## Finding the biaxial strain in the (11-20) plane at which ZnTe (wurtzite) reaches a target volume per atom

The volume per atom of ZnTe (wurtzite) depends on the biaxial strain in the (11-20) plane. Using Stillinger-Weber in LAMMPS, we search for the setting that brings it to 28.336 Å³, within 0.090 Å³. Calculations can be carried out only at the following settings: -3, -1.5, 0, +1.5 and +3 %.

The run at -3 % serves as a starting point and gives 27.444 Å³. It is known that stretching a crystal usually gives it more volume. With the present value too low, the search therefore continues with -1.5 %, and the result is 27.916 Å³.

According to a straight line through the last two points, the target lies at roughly -0.2 %. At 0 %, the nearest available setting, the value is 28.387 Å³. With 28.387 Å³ at 0 %, the target is met.